To find which of 9 crystals of space group P6_3/mmc comes within 0.20 eV of a band gap of 3.62 eV, I ran HSEsol in VASP for one candidate at a time. The crystal structures had been relaxed with PBEsol before these calculations.

The candidates and their known mean atomic masses are as follows.

| candidate | mean atomic mass (u) |
|---|---|
| Ba3Nb2PbO9 | 63 |
| NaAuSe | 100 |
| Na3Bi | 69 |
| LiO | 11 |
| GeO2 | 35 |
| CuScO2 | 35 |
| PbTe | 167 |
| SrAuSb | 135 |
| ScInO3 | 42 |

Earlier results for crystals of space group P6_3/mmc point to a rule that holds for most of them: a higher mean atomic mass goes with a smaller band gap. The candidates were picked on that basis.

I started with ScInO3. Its band gap comes out as 3.84 eV. Too high. I moved to a higher mean atomic mass with Ba3Nb2PbO9 (63 u), which gives 3.72 eV. This is the crystal in question. The search is finished after two runs.